At which biaxial strain in the (0001) plane does the density of SiC (P3m1) come to 3.357 g/cm³, to within 0.010 g/cm³? Calculations with PET-MAD-S 1.6 in UPET 0.3.1 are used to answer this. Calculations are available only at the following settings: -3.6, -2.4, -1.2 and 0 %.

The search begins at 0 %, where the result is 3.216 g/cm³.

So far the result is too low. It is known that stretching a crystal usually lowers its density. The search therefore moves to -2.4 %, which yields 3.359 g/cm³. This value meets the target of 3.357 g/cm³ within the tolerance, which concludes the search.